In this exercise, the biaxial strain in the (0001) plane is varied until the density of Si4PbC5 (R3m) equals 5.416 g/cm³ within 0.010 g/cm³. The values are calculated with PET-MAD-S 1.6 using UPET. Calculations are available only at the following settings: -1.2, 0, +1.2 and +2.4 %.

The calculation at 0 %, our starting point, gives 5.318 g/cm³. As the value found so far is too low and stretching a crystal usually lowers its density, the search continues with -1.2 %. The result at this setting is 5.423 g/cm³. This value is close enough to 5.416 g/cm³, and the search is complete after two runs. For reference, interpolation between the runs gives about -1.12 % as the setting for exactly 5.416 g/cm³.